### A search over pressure for a chosen mean nearest-neighbour distance of CaTi2PbO6 (P4/mmm)

To find the pressure at which CaTi2PbO6 (P4/mmm) had a mean nearest-neighbour distance of 2.1078 Å, within 0.0009 Å, a series of PET-OMat-S calculations was run in UPET 0.3.1. Runs could be performed only at 0, 1.5, 3 and 4.5 GPa.

Starting at 0 GPa, the first result was 2.1134 Å. The value so far was too high. Since pressure usually brings the atoms closer together, the next run used 1.5 GPa, which gave 2.1075 Å. Since this fell within the tolerance, the search stopped after two runs. According to an interpolation between the runs, exactly 2.1078 Å corresponded to about 1.42 GPa.